Which of 12 crystals of four elements has a minimum direct gap of 1.7 eV, within 0.1 eV? To find out, the minimum direct gap is calculated with r2SCAN in the unnamed plane-wave code for one candidate at a time.

As a starting point, the mean nearest-neighbour distance of each candidate is taken from earlier calculations and shown in the table.

| candidate | mean nearest-neighbour distance (Å) |
|---|---|
| K2TaVO6 (P4/mmm) | 2.08 |
| In2SiGeO7 (Cm) | 1.75 |
| Ti2GeSnO8 (Immm) | 1.93 |
| NaLiCu2Se2 (Immm) | 2.41 |
| ScZnAlO4 (Imma) | 1.96 |
| Y2ScInN4 (Cm) | 2.31 |
| Ba2AgSbO6 (I4/m) | 2.16 |
| TaNbGa2O8 (P2) | 1.92 |
| ZrAl2PbO6 (P4/mmm) | 1.99 |
| ScAl2In3N6 (P31m) | 1.98 |
| CaLa2SiO6 (R-3) | 1.97 |
| Al3Ga2InSb6 (Pm) | 2.67 |

Previous results for crystals of four elements indicate that a larger mean nearest-neighbour distance mostly comes with a smaller minimum direct gap. Candidates are chosen with this in mind.

The search starts with NaLiCu2Se2. Its minimum direct gap is 1.2 eV. The result lies below the target. The next candidate therefore has a smaller mean nearest-neighbour distance, namely Y2ScInN4 at 2.31 Å, and gives 1.7 eV. This crystal is the one sought, and the search ends after two runs.